This section describes a search for the pressure that brings the volume per atom of LaTaSe4 (Cmc2_1) to 26.2 Å³, with a tolerance of 0.1 Å³. All runs use PBE in CP2K. The available settings are limited to 0, 0.5, 1 and 1.5 GPa, and no runs are possible at other values.

The first run is made at 0 GPa and gives 26.8 Å³. Because pressure lowers the volume per atom and the current value is too high, 1 GPa is chosen for the next run. It yields 26.2 Å³. The search is complete after two runs: the setting 1 GPa gives 26.2 Å³, which meets the target of 26.2 Å³.